At which biaxial strain in the (001) plane the density of GeO2 (rutile) reaches 6.06 g/cm³, within 0.01 g/cm³, is determined below by a series of PBE calculations in VASP. The available runs are restricted to the settings -1.6, -0.8, 0, +0.8 and +1.6 %.

The first run, at +0.8 %, gives 5.87 g/cm³. As the current value is too low and stretching a crystal usually lowers its density, the search moves to 0 %. The result there is 5.94 g/cm³.

Drawing a straight line through the two most recent results gives about −1.37 % for the target. The run at −1.6 %, the nearest available setting, gives 6.07 g/cm³. This lies within the tolerance, and the search is complete after three runs.